Selecting from films with (100) faces by ionisation energy

Calculations with LAK in VASP are used to find which of 14 films with (100) faces has an ionisation energy of 3.7 eV. Candidates are taken one by one, and a deviation of up to 0.1 eV is accepted. Before these calculations, the structures had been relaxed with PBEsol. The table below gives the band gap of every candidate, taken from earlier calculations.

| candidate | crystal structure | film | band gap (eV) |
|---|---|---|---|
| Al5Sb3As2(100) | I-4m2 | 4.2 Å | 1.67 |
| ScInO3(100) | C2/m | 11.5 Å | 2.59 |
| AlB2N3(100) | I-4m2 | 8.1 Å | 1.81 |
| BaSrH2Cl2(100) | – | 9 Å, Sr at the surface | 4.55 |
| Ag2GeS3(100) | Cmc2_1 | 5.8 Å | 2.07 |
| HfO2(100) | P4_2/nmc | 3.6 Å | 4.49 |
| BaPbH2Cl2(100) | – | 9 Å, Pb at the surface | 2.64 |
| NaZnP(100) | P4/nmm | 12.0 Å | 1.37 |
| MgGe3SnO8(100) | – | 10 Å, Sn at the surface | 4.00 |
| LaCuSeO(100) | P4/nmm | 8.0 Å | 1.67 |
| GaInAs2(100) | Pmn2_1 | 6.2 Å | 0.76 |
| In2TeS(100) | Pmn2_1 | 8.4 Å | 1.17 |
| RbTlO(100) | P4/nmm | 12.7 Å | 0.74 |
| SiO2(100) | rutile | 12.6 Å | 5.62 |

The search relies on a trend seen in earlier results for films with (100) faces. Those with a larger band gap mostly have a higher ionisation energy.

1. The first calculation, for In2TeS(100), gives 5.5 eV.
2. Since the value is too high, RbTlO(100) is chosen next for its smaller band gap, 0.74 eV. It gives 3.7 eV.

This crystal is the one that was looked for, and the search ends after two runs.